Search over biaxial strain in the (001) plane for a target mean nearest-neighbour distance in ZrTiSn2O6 (Amm2)

This entry tracks a search over biaxial strain in the (001) plane for ZrTiSn2O6 (Amm2). The target is a mean nearest-neighbour distance of 1.9726 Å within 0.0006 Å, and each run uses SevenNet-0 in SevenNet. Runs can be done at -1.5, -0.75, 0, +0.75 and +1.5 % only.

Starting point 0 % yields 1.9757 Å. Because stretching a crystal usually moves its atoms apart, a value that is too high means stepping toward -1.5 %. Result: 1.9702 Å. Drawing a straight line through the two latest results puts the target at about -0.85 %, so -0.75 % is used as the nearest available setting. Result: 1.9730 Å. Close enough to 1.9726 Å. Done after three runs.